Finding the thickness of a film with (110) faces that gives CdSe (zinc blende) the wanted band gap

For CdSe (zinc blende), we search for the thickness of a film with (110) faces that gives a band gap of 2.16 eV within 0.03 eV, calculating each setting with HSE06@PBE in GPAW. The structures used here were not relaxed with the same method: they had been relaxed with PBEsol beforehand. Keep in mind that calculations are available only at 4.3, 6.5, 8.6 and 10.8 Å, so the answer has to be one of these settings.

A first run at 4.3 Å gives 2.69 eV.

Result of the first run, at an extreme setting: too high. Settings on one side are therefore excluded, and 6.5 Å is run next. It gives 2.27 eV.

We moved in the right direction but fell short, so the next run is at 8.6 Å, further on. It gives 2.15 eV.

The target is met within the tolerance, and the search is complete.